**Screening of crystals that contain aluminium for a target maximum zone-centre phonon frequency without LO shift**

Among 9 crystals that contain aluminium, one with a maximum zone-centre phonon frequency without LO shift of 752.1 cm⁻¹ (tolerance 20.0 cm⁻¹) is sought. Each candidate is calculated in turn at the SevenNet-0 level in SevenNet. Known values of the mean atomic mass for all candidates are given in the following table.

| candidate | mean atomic mass (u) |
|---|---|
| ScAl3Ga2N6 (C2/m) | 29.12 |
| AlGa2In2As5 (R3m) | 77.07 |
| Ta4Al11Ni (C222) | 67.46 |
| Al5NiCu2Rh2 (C2/m) | 52.65 |
| AlGa2InS6 (R3) | 47.36 |
| MgZrAl2O6 (Imm2) | 26.55 |
| Al3SbAsP (Imm2) | 51.43 |
| Al2SnPbO6 (R32) | 47.59 |
| AlB4N5 (R3m) | 14.03 |

The selection uses a trend from earlier results for crystals that contain aluminium: where the mean atomic mass is higher, the maximum zone-centre phonon frequency without LO shift is mostly lower.

The search starts with Al5NiCu2Rh2, which gives 334.8 cm⁻¹. Since the value is below the target, MgZrAl2O6 is chosen next for its lower mean atomic mass of 26.55 u. It yields 740.6 cm⁻¹. This is the required crystal. The search is complete after two runs.